Strain along [0001] under uniaxial stress as a handle on the mean nearest-neighbour distance of CrAgS2 (R3m)

The goal is to find the strain along [0001] under uniaxial stress at which the mean nearest-neighbour distance for CrAgS2 (R3m) comes to 2.420 Å, within 0.001 Å. I ran PBE calculations in GPAW 26.7.0 at several settings. Runs are limited to -2, -1, 0, +1 and +2 %, and no other settings are available.

I started at 0 % and got 2.413 Å. The current value is too low, and stretching a crystal usually moves its atoms apart. That makes +2 % the sensible next step. It gave 2.419 Å. This one is inside the tolerance, which ends the search.